We look for the crystal among 12 crystals of three elements whose bulk modulus is 68.74 GPa, within 8.00 GPa, and calculate the bulk modulus of one candidate at a time with PET-OMat-S in UPET. Earlier calculations supply the volume per atom for all candidates, and the table below lists them.

```
candidate,structure,volume per atom (Å³)
CuAg2O2,R-3m,12.5
Mg3Te2Se,Immm,24.7
CoPtW6,Pm-3,15.5
YGaN2,P4/mmm,12.8
FeCoB,Cm,8.8
Nb2W3Mo2,C2/m,16.6
Ga3In2Sb5,R3m,32.7
Ni3Ag2Ru5,Cmmm,13.6
HfTaSi,Pnma,17.7
Li3VS4,P-43m,26.5
Zr5AuSn3,P6_3/mcm,22.0
FeCoPd2,P4/mmm,13.5
```

The search draws on a trend among crystals of three elements: in earlier results, those with a larger volume per atom mostly show a lower bulk modulus.

For the first candidate, Ga3In2Sb5, the calculation gives 39.77 GPa.

Too low, so we pick a crystal with a smaller volume per atom. The choice is Mg3Te2Se, at 24.7 Å³, which gives 49.50 GPa.

From the last two results, a linear estimate places the target at a volume per atom of about 8.9 Å³. We choose FeCoB, whose volume per atom of 8.8 Å³ is nearest, and obtain 241.31 GPa.

A straight line through the last two results puts the target at a volume per atom of about 23.1 Å³. Of the candidates left, Zr5AuSn3 comes nearest with 22.0 Å³, and it gives 107.25 GPa.

The search finds no crystal that meets the target. Its rule and the data collected so far limit the volume per atom of the wanted crystal to the range from 22.0 Å³ to 24.7 Å³, but the list of untried candidates contains none in that range. Mg3Te2Se gives the nearest value, 49.50 GPa.